## Screening crystals of space group C222 by shear modulus

Target: a shear modulus of 29.43 GPa, tolerance 1.00 GPa, among 12 crystals of space group C222. The calculations use SevenNet-0 in SevenNet and treat one candidate at a time.

The mean nearest-neighbour distance of each candidate is known from earlier calculations and appears below.

| candidate | mean nearest-neighbour distance (Å) |
|---|---|
| TaNbV2O8 | 2.0055 |
| AlIn3Tl2Sb6 | 2.8214 |
| ZrTi2MoSi8 | 2.5567 |
| ZnCd3HgTe4Se | 2.7390 |
| CuAuSn8 | 2.8328 |
| Fe5Ni3 | 2.4904 |
| W2MoSi6 | 2.5610 |
| MgZn3Cd2O6 | 2.0443 |
| In6SbAsP4 | 2.6199 |
| AlGa2As3 | 2.4819 |
| Ti3TaO8 | 1.9707 |
| Li4AuPd3Pb4 | 2.8080 |

For crystals of space group C222, earlier results link a larger mean nearest-neighbour distance to a lower shear modulus in most cases. The search uses this to pick candidates. We start with AlIn3Tl2Sb6. Its shear modulus comes out as 10.48 GPa. Since the value is too low, we choose AlGa2As3, whose mean nearest-neighbour distance is smaller at 2.4819 Å. Its result is 28.80 GPa. The result matches the target of 29.43 GPa within the tolerance. This is the crystal the search looks for.